This workflow searches for the pressure that brings the lattice parameter a of SbI3 (R-3) to 6.8305 Å (tolerance 0.0300 Å). Each run is a PBE+D3(BJ) calculation in VASP 6.6.1. No intermediate settings are available, as runs are limited to 0, 2, 4 and 8 GPa.

Starting at 0 GPa gives a value of 7.3872 Å. At this point the result is too high. It is known that pressure usually shortens the lattice parameters, so the search moves to 4 GPa, obtaining 7.0179 Å. This moves towards the target without reaching it. Continuing in the same direction, 8 GPa gives 6.8238 Å. This meets the target of 6.8305 Å within the tolerance, which concludes the search. Between the runs made, the value of 6.8305 Å itself would be reached at approximately 7.86 GPa.